Find, with WC in GPAW 26.7.0, the strain along [100] under uniaxial stress that gives WSi2 (I4/mmm) a density of 9.907 g/cm³ within 0.007 g/cm³. The available settings are -2.25, -1.5, -0.75 and 0 %, and no others.

First, at 0 %, the result is 9.861 g/cm³. Stretching a crystal usually lowers its density. With the value too low, the search moves to −1.5 %, which gives 9.950 g/cm³. Drawing a straight line through the last two results gives roughly −0.78 %. The closest setting, −0.75 %, yields 9.905 g/cm³. This lies within the tolerance. Done after three runs.